Choosing the biaxial strain in the (100) plane that gives InB2N3 (Cmc2_1) its target minimum direct gap

Task: determine the biaxial strain in the (100) plane for which the minimum direct gap of InB2N3 (Cmc2_1) equals 0.456 eV to within 0.040 eV, using PBEsol calculations in the unnamed plane-wave code. Only -1.5, -0.75, 0, +0.75 and +1.5 % may be used as settings for the runs.

A first calculation at 0 % yields 0.875 eV.

This is too high, and one run does not show which way to go, so a second run is made at +1.5 %. It gives 0.481 eV. That lies within the tolerance, and the search is complete after two runs.